Find, with PBEsol in GPAW, the strain along [1-100] under uniaxial stress that gives AlCu (WC type) a volume per atom of 13.31 Å³ within 0.01 Å³. Runs are possible only at -2, -1, 0, +1 and +2 %.

First, at 0 %, the result is 13.33 Å³.

The current value is too high. As stretching a crystal usually gives it more volume, -2 % is the setting to try next. It gives 13.25 Å³.

Since the target falls between -2 % and 0 %, the run at -1 % follows and gives 13.30 Å³.

This lies within the tolerance. Done after three runs.

By interpolation, exactly 13.31 Å³ corresponds to about -0.67 %.